We seek the strain along [11-20] under uniaxial stress at which InGaZnO4 (R3m) has a mean nearest-neighbour distance of 1.976 Å, to within 0.001 Å. The mean nearest-neighbour distance is calculated with HSE06 using the unnamed code. Consider only -4.5, -3, -1.5 and 0 %, since runs at any other setting are not possible here.

We begin at 0 % and obtain 1.984 Å. The value so far is too high. Since stretching a crystal usually moves its atoms apart, the next setting is -3 %. It gives 1.977 Å. This lies within the tolerance, and the search ends.